# Finding the biaxial strain in the (001) plane that gives CoNi4Si10 (C2/m) a chosen mean nearest-neighbour distance

Using CP2K with PBE, we search for the biaxial strain in the (001) plane giving CoNi4Si10 (C2/m) a mean nearest-neighbour distance of 2.3223 Å, within 0.0008 Å. We can run at -1, -0.5, 0, +0.5 and +1 % only.

First, at 0 %: 2.3308 Å. So far the result is too high. Given that stretching a crystal usually moves its atoms apart, −0.5 % is the natural next step, and it gives 2.3266 Å.

Next, a linear estimate: about −1.01 %. The nearest available setting is −1 %, and it gives 2.3224 Å. That is close enough to the target of 2.3223 Å, and the search stops here.

All runs, in the sequence in which they were carried out, are collected here.

| strain (%) | mean nearest-neighbour distance (Å) |
|---|---|
| 0 | 2.3308 |
| −0.5 | 2.3266 |
| −1 | 2.3224 |